A search is made among 10 crystals that contain lead for a transverse speed of sound of 1.32 km/s, within 0.05 km/s. One candidate at a time is calculated, with PET-OMat-S in UPET. Known in advance for all candidates is the mean atomic mass, given in the following table.

<table>
<tr><th>candidate</th><th>structure</th><th>mean atomic mass (u)</th></tr>
<tr><td>Zn2Pb3Se2S3</td><td>Cm</td><td>101</td></tr>
<tr><td>K2Pb3Bi</td><td>R-3m</td><td>151</td></tr>
<tr><td>TiFe2PbO6</td><td>R3</td><td>46</td></tr>
<tr><td>Si4Ge3SnPbC3</td><td>Cm</td><td>58</td></tr>
<tr><td>GePb</td><td>zinc blende</td><td>140</td></tr>
<tr><td>BaSr3Pb4</td><td>Cm</td><td>154</td></tr>
<tr><td>Ge15Pb</td><td>P3m1</td><td>81</td></tr>
<tr><td>NiPb2</td><td>Pnnm</td><td>158</td></tr>
<tr><td>Na4Li8Hg3Pb</td><td>Pm-3m</td><td>60</td></tr>
<tr><td>Sn2Pb3Se3S2</td><td>Cm</td><td>116</td></tr>
</table>

Among crystals that contain lead, a higher mean atomic mass has mostly gone with a lower transverse speed of sound in earlier results. The choice is guided by this. The first candidate is GePb, with a transverse speed of sound of 1.79 km/s. Since the last value exceeds the target, a candidate with a higher mean atomic mass is chosen. BaSr3Pb4 (154 u) gives 1.42 km/s. From a straight line through the two latest results, a mean atomic mass of about 158 u is expected to meet the target. NiPb2, with 158 u, is nearest among the remaining ones. Result: 1.29 km/s. The crystal sought has been found.